The aim is to find the biaxial strain in the (001) plane for which CuBr2 (C2/m) has a strain normal to the plane of -0.5 %, to within 0.1 %. Calculations with r2SCAN+D3(BJ), carried out in VASP, serve this purpose. The set of permitted settings comprises -1.6, -0.8, +0.8 and +1.6 % and nothing beyond these.

At +1.6 %, the first run produces a value of -1.2 %.

The result so far is too low. The relation that a crystal that is stretched in a plane usually gets thinner across it determines the side on which the search continues, and the calculation at -0.8 % yields 0.6 %.

A linear estimate based on the last two results places the target near +0.67 %. The run is therefore made at +0.8 %, the closest available setting, and yields -0.6 %.

This agrees with the target within the tolerance, so no further calculation is required.